At what biaxial strain in the (0001) plane does the volume per atom of MoS2 (P6_3/mmc) come to 17.0 Å³, within 0.1 Å³? This is answered by calculations with vdW-DF-C09, carried out in SIESTA 5.4.2. The settings covered by the runs are -4.5, -3, -1.5 and 0 %. No other settings can be checked with this data.

The first setting tried is −3 %, and the result is 16.6 Å³. At this point the value is too low. The search continues on the side given by the fact that stretching a crystal usually gives it more volume, which leads to −1.5 % and a result of 17.0 Å³. That lies close enough to the target of 17.0 Å³, so no further runs are needed.